This section determines, by calculation with PBE in VASP, the biaxial strain in the (0001) plane that gives Co5Ru (P-3m1) a volume per atom of 11.114 Å³ to within 0.030 Å³. At settings other than -3.6, -2.4, -1.2 and 0 %, no runs could be done.

The search begins at 0 %, where the result is 11.498 Å³. It is known that stretching a crystal usually gives it more volume. With the current value too high, the search therefore moves to −2.4 %, where the result is 11.120 Å³. The deviation from the target is now within the tolerance, and the search is concluded.